The target was a band gap of 1.090 eV, within 0.060 eV. The candidates were 13 films that contain indium. I calculated one at a time, with PBE in the unnamed plane-wave code.

From earlier calculations, the candidates have the following mean nearest-neighbour distances.

| candidate | crystal structure | film | mean nearest-neighbour distance (Å) |
|---|---|---|---|
| GaIn5Pt3(100) | I-4m2 | 6.8 Å | 2.71 |
| AlGaIn3As3N2(010) | Cm | 5.8 Å | 2.17 |
| InBP2(11-20) | P3m1 | 3.7 Å | 2.04 |
| AlGaIn2N4(11-20) | P3m1 | 5.1 Å | 1.94 |
| GaInSbP(11-20) | R3m | 6.4 Å | 2.54 |
| AlGa4InN6(010) | Cm | 9.8 Å | 1.92 |
| InAg3(111) | Cu3Au type | 4.9 Å | 2.99 |
| ScAl2InO6(010) | P2_1/c | 7.7 Å | 1.82 |
| In2WO6(001) | P4_2/mnm | 14.5 Å | 1.98 |
| YSc3In3Bi2N9(010) | – | 7 Å, Bi at the surface | 2.28 |
| InMo3Te3(0001) | P6_3/m | 11.5 Å | 2.81 |
| YScInN3(100) | Imm2 | 5.0 Å | 2.22 |
| AlGa2In2As5(11-20) | R3m | 4.2 Å | 2.49 |

Among films that contain indium, a larger mean nearest-neighbour distance mostly goes with a smaller band gap. That guides the choice here.

YScInN3(100) came first, with a result of 0.000 eV. That falls short. A crystal with a smaller mean nearest-neighbour distance should help, so I ran AlGa4InN6(010), whose mean nearest-neighbour distance is 1.92 Å. It gave 1.616 eV. A linear estimate from the last two results points to a mean nearest-neighbour distance near 2.02 Å. The closest remaining candidate is InBP2(11-20) (2.04 Å). The result was 0.906 eV. Drawing a straight line through the last two points gives a mean nearest-neighbour distance of roughly 2.01 Å. In2WO6(001), at 1.98 Å, is the nearest one left. It gave 1.272 eV. The search came up empty after four runs. For a target of 1.090 eV, the results and the search rule say the mean nearest-neighbour distance should lie between 1.98 Å and 2.04 Å. No untried candidate does. In2WO6(001) was the closest, at 1.272 eV.